The question addressed was at which strain along [110] under uniaxial stress the transverse strain of NiCu2Ag (I-4m2) attains 0.90 %, within 0.10 %. It was answered by EAM calculations performed with LAMMPS 22 Jul 2025. Runs are available at -2.4, -1.2, +1.2 and +2.4 % only.

The starting point was −1.2 %, for which 0.49 % was found. A value that is too low has been obtained up to this point. Since a crystal that is stretched in one direction usually shrinks across it, the setting −2.4 % is selected next, and the result is 0.95 %. This lies within the tolerance, and the search is ended. Interpolation between the runs places the exact target of 0.90 % at about −2.27 %.